This search looked for a crystal among 10 crystals of three elements whose volume per atom was 27.673 Å³ to within 0.600 Å³. Each candidate was calculated separately with AM05 in SIESTA 5.4.2.

Values of mean atomic mass, available in advance for all candidates, are listed here.

| candidate | structure | mean atomic mass (u) |
|---|---|---|
| InNi2Sb | Pmn2_1 | 88 |
| Pb2SeS | Pmm2 | 131 |
| TiCu6W | Pmm2 | 77 |
| InCuSe2 | I-42d | 84 |
| Sc4CuAu3 | Im-3m | 104 |
| CaAl2Si2 | P-3m1 | 30 |
| InAg9Sn2 | P-6m2 | 110 |
| ScIn3N4 | P-43m | 56 |
| ZnCdTe2 | P-4m2 | 108 |
| Ga4PN3 | P-43m | 44 |

In earlier results for crystals of three elements, a larger volume per atom was mostly found where the mean atomic mass was higher. This trend guided the search.

For the first candidate, InNi2Sb, the calculated volume per atom was 16.140 Å³. The value was too low. The search moved to a higher mean atomic mass with Pb2SeS (131 u), which gave 27.808 Å³. Its result lay close enough to the target of 27.673 Å³, so this was the crystal that was looked for.